Which of 11 films that contain indium has a band gap of 1.94 eV, within 0.06 eV? I calculated the band gap with PBEsol in VASP, one candidate at a time.

Earlier calculations already give the mean nearest-neighbour distance of each candidate, and I have collected them in the table below.

```
candidate          crystal structure                    film  mean nearest-neighbour distance (Å)
InSn(010)                       C2/m                  11.5 Å                                 3.16
InCuAg2(11-20)                  P3m1                   4.5 Å                                 2.62
AlGa2InP4(010)                    Cm                   3.9 Å                                 2.31
In2SbN(100)                        –  12 Å, N at the surface                                 2.54
InNi(10-10)                   P6/mmm                  16.5 Å                                 2.57
AlGaIn3As5(11-20)                R3m                   8.4 Å                                 2.51
Ga2In3As5(11-20)                 R3m                   4.2 Å                                 2.48
In3SbP2(100)                   I-4m2                   8.6 Å                                 2.58
GaIn2P3(100)                   I-4m2                   6.1 Å                                 2.45
Ga2In3SbAs4(100)                Imm2                   4.2 Å                                 2.51
BaIn4(100)                         –  7 Å, In at the surface                                 3.11
```

Earlier results for films that contain indium show that those with a larger mean nearest-neighbour distance mostly have a smaller band gap, and I used this to guide my choice.

The first candidate is InSn(010), and its band gap comes out as 0.00 eV.

The value is too low, so the next candidate has a smaller mean nearest-neighbour distance: GaIn2P3(100), at 2.45 Å, giving 0.35 eV.

Since the value is too low, I chose AlGa2InP4(010), with a mean nearest-neighbour distance of 2.31 Å, which is smaller. The result is 1.95 eV.

With this, the search is over: this crystal is the one I was after.